### Finding the strain along [100] under uniaxial stress that gives ZrHfCoP (P2_1/m) a target volume per atom

At which strain along [100] under uniaxial stress does the volume per atom of ZrHfCoP (P2_1/m) come to 16.275 Å³, within 0.008 Å³? Calculations with PBE in VASP 6.6.1 answer this. No values are stored for settings other than -2.25, -1.5, -0.75 and 0 %.

The search opens with a run at 0 %, which gives 16.427 Å³. The value so far is too high. Since stretching a crystal usually gives it more volume, the next run uses −1.5 %, which gives 16.325 Å³.

Drawing a straight line through the last two results puts the target near −2.24 %. The closest setting on offer, −2.25 %, gives 16.276 Å³. That result is close enough to 16.275 Å³, and the search stops after three runs.

Each run mentioned so far is given below, in order of execution.

\begin{tabular}{lr}
\hline
strain (\%) & volume per atom (Å³) \\
\hline
0 & 16.427 \\
-1.5 & 16.325 \\
-2.25 & 16.276 \\
\hline
\end{tabular}